Problem: at which pressure does the band gap of ZnSiN2 (P3m1) reach 2.33 eV, to within 0.01 eV? This is answered by calculations with HSE06@PBE in GPAW 26.7.0. Before these calculations, the structures were relaxed with PBEsol. Only 0, 1.5, 3 and 4.5 GPa may be used as settings for the runs.

We start at 1.5 GPa and obtain 2.28 eV.

This is too low, and one run does not show which way to go, so a second run is made at 3 GPa. It gives 2.33 eV. That is close enough to the target, so we stop here.